## Finding the share of Br replaced by Cl that gives Cs2SnPbBr6 (Fm-3m) a target density

We want the density of Cs2SnPbBr6 (Fm-3m) to come to 4.189 g/cm³, give or take 0.030 g/cm³, and we look for the share of Br replaced by Cl that does this. Each run is a PET-MAD-S 1.6 calculation in UPET. Keep in mind that runs are possible only at 0, 33.3, 66.7, 83.3 and 100 %.

At 83.3 %, the starting point, the result is 3.880 g/cm³. We are below the target and need a second point to find the direction. At 100 % the result is 3.764 g/cm³. The linear estimate from the two latest results is about 39 %. The closest setting to that is 33.3 %, which gives 4.191 g/cm³. This is close enough to 4.189 g/cm³, so the search is complete after three runs.